The question is at which biaxial strain in the (0001) plane the maximum zone-centre phonon frequency without LO shift of Al3InN4 (P3m1) reaches 817.44 cm⁻¹, within 0.80 cm⁻¹. I answered it with PBEsol calculations in VASP. You can't pick an arbitrary value here. Runs are possible only at -1.5, -1, -0.5 and 0 %.

I started at 0 %, which gives 806.75 cm⁻¹. Too low on the first try, and that try was already at one end of the range. So the remaining candidates all lie on one side, and the next run uses −1 %, giving 817.62 cm⁻¹. The result is within the tolerance around the target, which ends the search after two runs.